Finding the right effective hole mass among crystals of three elements

We search 13 crystals of three elements for an effective hole mass of 1.98 mₑ, within 0.07 mₑ, calculating one candidate after another with mBJ as implemented in VASP 6.6.1. Before these calculations, all structures were relaxed with PBE.

For reference, the following table lists the band gap of each candidate, taken from earlier calculations.

| candidate | band gap (eV) |
|---|---|
| Hf3Si3N8 (R3) | 3.8 |
| Zn3Cd4Te7 (Imm2) | 1.8 |
| B2TeS2 (I4_1md) | 2.4 |
| HgPbSe2 (P3m1) | 1.0 |
| ZnAg2O2 (P2_1/c) | 0.6 |
| ZrGe2N4 (R3m) | 1.8 |
| ZnCO3 (R-3c) | 6.1 |
| LiGaS2 (R3m) | 2.5 |
| SrSnF4 (P2_1) | 4.7 |
| CdSn2S3 (P-3m1) | 0.8 |
| HfSnO4 (Cmmm) | 3.9 |
| YNbO4 (P-4m2) | 2.6 |
| ZrHfO4 (Cmmm) | 4.5 |

Earlier results for crystals of three elements show that those with a larger band gap mostly have a larger effective hole mass, which helps guide the choice here.

The search opens with Zn3Cd4Te7, and its effective hole mass is 0.37 mₑ. Since the result is below the target, the next candidate should have a larger band gap. We pick ZnCO3 (6.1 eV), which gives 2.07 mₑ. The last result is too high, which points to a crystal with a smaller band gap. For SrSnF4, with 4.7 eV, we get 2.13 mₑ. Against the rule of thumb, the result for SrSnF4 moved away from the target, so the band gap is clearly not all that counts. The search continues. With the result above the target, we try ZrHfO4, whose band gap of 4.5 eV is smaller. Its result is 2.25 mₑ. The outcome for ZrHfO4 runs against the rule of thumb, so the band gap cannot be all that matters. We proceed with the remaining candidates. With the result above the target, we try HfSnO4, whose band gap of 3.9 eV is smaller. Its result is 2.00 mₑ. So this crystal is the one sought, found in five runs.